**Locating a wanted shear modulus among crystals that contain sulfur**

Which of the 8 crystals that contain sulfur reaches a shear modulus of 39.54 GPa, within 1.00 GPa, follows from calculations with PBEsol in the unnamed code, run for one candidate at a time.

Earlier calculations give the volume per atom of each candidate, as the following table lists.

```
candidate  structure  volume per atom (Å³)
SrMnSO6         P312                11.579
ZnAg2SnS4        I-4                22.273
Zn2CdHgS4         Pm                21.977
Cr2CdS4       spinel                18.674
Mg5SeS4         C2/m                17.955
Ca3VS4         Pm-3m                20.429
Zn3CdSeS3        R3m                21.257
NaInS2          R-3m                20.731
```

For crystals that contain sulfur, earlier results link a larger volume per atom to a lower shear modulus in most cases. The choice of the next candidate follows this trend.

The search starts with NaInS2, whose shear modulus comes out at 30.83 GPa. Since the value lies below the target, the search picks Cr2CdS4, whose volume per atom of 18.674 Å³ is smaller. It gives 32.22 GPa. Too low. A candidate with a smaller volume per atom follows, namely Mg5SeS4 at 17.955 Å³, and yields 52.20 GPa. The search ends without a match. The results so far and the rule that guides the search place the wanted crystal at a volume per atom between 17.955 Å³ and 18.674 Å³, but no untried candidate falls in that range. The closest result belongs to Cr2CdS4, at 32.22 GPa.